**Finding the biaxial strain in the (0001) plane that gives ScInN2 (P3m1) a chosen in-plane stress**

For ScInN2 (P3m1), we search for the biaxial strain in the (0001) plane that gives an in-plane stress of 1.4 GPa within 0.3 GPa. The calculations use r2SCAN in GPAW 26.7.0. The available settings are -1.5, -0.75, +0.75 and +1.5 %, and no others.

At +1.5 %, the first run yields 2.8 GPa. So far the result is too high, and more stretching needs more tensile stress. The search therefore continues with +0.75 % and obtains 1.5 GPa. This lies within the tolerance of the target, so the search ends.